Problem: at which biaxial strain in the (111) plane does the volume per atom of YZn (CsCl type) reach 21.2 Å³, within 0.1 Å³? Calculations with PBEsol in the unnamed code answer this. Results can be obtained for -2, -1, 0, +1 and +2 %, and for no other settings.

Run one is made at 0 % and gives 21.8 Å³. Known from physics: stretching a crystal usually gives it more volume. With the current value too high, the search moves to −1 % and obtains 21.5 Å³. By a linear estimate from the last two runs, the target lies near −2.0 %. The closest setting available, −2 %, gives 21.2 Å³. This is within the tolerance, so the search ends here.